This search looks among 9 sheets that contain tellurium for an effective electron mass of 0.46 mₑ within 0.01 mₑ. Each candidate is calculated in turn with rev-vdW-DF2 in Quantum ESPRESSO 7.5. From earlier calculations, minimum direct gap is already known for each candidate:

```
candidate            form  minimum direct gap (eV)
Ge2Sn2TeS3   single layer                    0.901
InSiTe3          3 layers                    0.438
WTe2             2 layers                    1.060
HgPbTe2      single layer                    0.462
CdPTe3       single layer                    0.717
Pb2TeSe      single layer                    0.942
Bi3SbTe6         2 layers                    0.543
Ge2BiSb3Te8  single layer                    0.577
Sn2BiSb3Te8  single layer                    0.864
```

For sheets that contain tellurium, earlier results indicate that effective electron mass is mostly larger where minimum direct gap is larger. The search uses this to pick candidates.

The first candidate is Sn2BiSb3Te8, with an effective electron mass of 0.10 mₑ.

The value lies below the target. A candidate with a larger minimum direct gap is needed. WTe2, at 1.060 eV, gives 0.46 mₑ.

The target of 0.46 mₑ is met by WTe2, with 0.46 mₑ, after two runs.